Matching a target density within a set of crystals of space group Amm2 that contain nitrogen

Using PET-OMAD-S in UPET, we went through 13 crystals of space group Amm2 that contain nitrogen one candidate at a time, looking for one with a density of 7.671 g/cm³, within 0.300 g/cm³.

The mean atomic mass of each candidate is already available, as the following table shows.

| candidate | mean atomic mass (u) |
|---|---|
| Ga4P3N | 48 |
| Al2Ga2P3N | 38 |
| Ta2MoCN2 | 83 |
| SnPN3 | 38 |
| Ca4InAuN2 | 63 |
| Ta3CN2 | 97 |
| YGa2In3N6 | 55 |
| Ga2B2PN3 | 29 |
| Nb2CN | 53 |
| TaNbV4N6 | 47 |
| ZrTi2WN2 | 66 |
| Sc3BN4 | 25 |
| Ta3Nb2N5 | 80 |

We are guided by earlier results for crystals of space group Amm2 that contain nitrogen, in which a higher mean atomic mass mostly came with a higher density.

For Ta3CN2, the first candidate, we obtain 14.063 g/cm³. To bring the result down, we pick a crystal with a lower mean atomic mass, namely YGa2In3N6 (55 u), and obtain 7.587 g/cm³. The result falls within the tolerance, so this is the crystal the search was after.